Screening crystals of 5 elements for a target volume per atom

This search looks for a crystal with a volume per atom of 27.3 Å³, within 0.7 Å³, among 15 crystals of 5 elements. The volume per atom is calculated with PBE in VASP, one candidate at a time.

The table below gives the known mean atomic mass of each candidate.

| candidate | mean atomic mass (u) |
|---|---|
| Ga4In4Sb4As3P (P3m1) | 92.56 |
| KSrTiBiO6 (F-43m) | 47.96 |
| Al2GaInSb2As2 (Fmm2) | 78.98 |
| Zn3Cd3Te2Se2S2 (Pc) | 84.22 |
| ZnCdHg4Te4S2 (P3m1) | 129.56 |
| Li2Ag2Sn2SbAs3 (Fmm2) | 81.36 |
| Al3GaInAs3P2 (Cm) | 55.22 |
| SrLaCuTeO6 (F-43m) | 51.37 |
| BaZrNbPbO6 (P4mm) | 62.47 |
| MgZn4CdSe2S4 (C222) | 57.03 |
| TaV2MoCN3 (P3m1) | 54.10 |
| BiSbAsPO10 (P1) | 42.62 |
| NaSrLaTeO6 (F-43m) | 47.31 |
| ZrHfTiGeO8 (Pmmm) | 43.18 |
| BaZr2TiPb2O9 (P3m1) | 61.74 |

In earlier results for crystals of 5 elements, the mean atomic mass and the volume per atom mostly rise together. Candidates with a higher mean atomic mass are therefore expected to have a larger volume per atom. This guides the choice. ZrHfTiGeO8 is calculated first. It gives 11.6 Å³. The value falls short of the target. A crystal with a higher mean atomic mass is chosen next: Ga4In4Sb4As3P, at 92.56 u. It gives 29.4 Å³. A linear estimate from the last two results points to a mean atomic mass of about 86.73 u. The closest remaining candidate is Zn3Cd3Te2Se2S2, with 84.22 u. Its result is 27.1 Å³. Its result matches the target of 27.3 Å³ within the tolerance. This crystal is the one sought.